**Search among crystals that contain chromium for a set shear modulus**

Which of these 11 crystals that contain chromium has a shear modulus of 112 GPa, within 6 GPa? We calculate the shear modulus one candidate at a time, using MACE-MPA-0 in MACE 0.3.16.

Earlier calculations give the volume per atom of each candidate:

| candidate | volume per atom (Å³) |
|---|---|
| CrW3Mo2N6 (C2/m) | 9.8 |
| ZrNbCrN3 (Imm2) | 10.7 |
| Hf2NbCr2N5 (R3m) | 10.4 |
| VCr2AlSe6 (R3) | 20.6 |
| NbCrMo2N4 (P2/m) | 9.9 |
| CrFe2B3 (Amm2) | 8.0 |
| Cr2AsP (Pmn2_1) | 13.4 |
| CrCoCl2F2 (Cmmm) | 16.5 |
| CrIn2TeO8 (Cmmm) | 12.2 |
| Cr3Fe3Ni2N2 (P-4m2) | 10.6 |
| CrFeNi2 (P4mm) | 11.3 |

In earlier results for crystals that contain chromium, volume per atom and shear modulus mostly move in opposite directions. A larger volume per atom points to a lower shear modulus. The next candidate is picked on that basis. First candidate: NbCrMo2N4. Its shear modulus is 156 GPa. Too high, so we look for a larger volume per atom. Cr2AsP has 13.4 Å³. It gives 95 GPa. A linear estimate puts the target at about 12.4 Å³ in volume per atom. The nearest candidate left is CrIn2TeO8, with 12.2 Å³. Result: 65 GPa. CrIn2TeO8 breaks the rule of thumb. Its result is further from the target, so the volume per atom alone is not enough. The search continues. A result that is too low calls for a smaller volume per atom. The candidate Hf2NbCr2N5 has 10.4 Å³. It yields 110 GPa. This crystal fits the target 112 GPa. The search ends here, after four runs.